For Si3PbC4 (P-43m), I searched for the share of Pb replaced by Ge that gives a mean nearest-neighbour distance of 1.907 Å, within 0.003 Å. The runs used PBEsol in GPAW. Any run would have to use one of 0, 33.3, 66.7 and 100 %.

The first run, at 0 %, gives 1.956 Å. My first run sat at the very end of the available settings. Its value came out too high. So the search can only move in one direction. I ran 66.7 % next. The result is 1.912 Å. The direction was right, the distance too short. The next run, at 100 %, gives 1.905 Å. This one is within the tolerance. The search is finished. For exactly 1.907 Å, interpolation between the runs gives about 90.5 %.